# Search for a target formation energy among crystals that contain zirconium

Which of 8 crystals that contain zirconium has a formation energy of -1.2422 eV/atom, within 0.0800 eV/atom? The formation energy is calculated for one candidate at a time with PBEsol in VASP 6.6.1.

Earlier calculations give the following volumes per atom for the candidates.

```
candidate,volume per atom (Å³)
Zr2HfVN2 (Amm2),14.158
Zr2TiSiO8 (I-4m2),11.570
ZrAlCd2 (Heusler),19.655
CaZr2PbO6 (P4mm),14.225
ZrHf4N5 (I4/m),11.417
Zr3NbN4 (Cmmm),11.452
Zr3HfSn4S16 (P2/m),23.042
Sr2ZrRuO6 (C2/m),12.826
```

Candidates are selected according to a trend among crystals that contain zirconium: earlier results show that a larger volume per atom mostly goes with a higher formation energy. Starting with Zr3NbN4, the result is -1.7823 eV/atom. Since the value is too low, Zr2HfVN2 follows, with its larger volume per atom of 14.158 Å³. The result is -1.2611 eV/atom. This meets the target of -1.2422 eV/atom within the tolerance, so the crystal is the one looked for.